For Ba3Sn2As4 (P2_1/c), the strain along [001] under uniaxial stress that brings the mean nearest-neighbour distance to 2.832 Å within 0.001 Å was sought through calculations with LDA in VASP 6.6.1. The settings available for the runs are limited to 0, +1.2, +2.4 and +3.6 %.

The calculation at +2.4 %, the first of the series, gave 2.829 Å. Because stretching a crystal usually moves its atoms apart, a value that is too low indicates on which side the next setting should lie. Accordingly, +3.6 % was tried, with a result of 2.832 Å. The value agrees with the target of 2.832 Å within the tolerance, and the search was therefore stopped after two runs.